# Finding the pressure that gives Zr2Hf2SeS7 (Cm) the wanted density

We want the pressure that brings the density of Zr2Hf2SeS7 (Cm) to 5.35 g/cm³, allowing 0.04 g/cm³ either way. Calculations with PBEsol in Quantum ESPRESSO 7.5 settle this. The settings we can compute are limited to 0, 2, 4 and 8 GPa.

We start at 0 GPa, which gives 5.11 g/cm³. With the value too low at this point, the physics helps: pressure raises the density. Following that, the next setting is 4 GPa, which gave 5.54 g/cm³. A linear estimate based on the last two runs gives about 2.2 GPa. The closest available choice is 2 GPa, which yields 5.33 g/cm³. This meets the target of 5.35 g/cm³ within the tolerance, so no further runs are needed.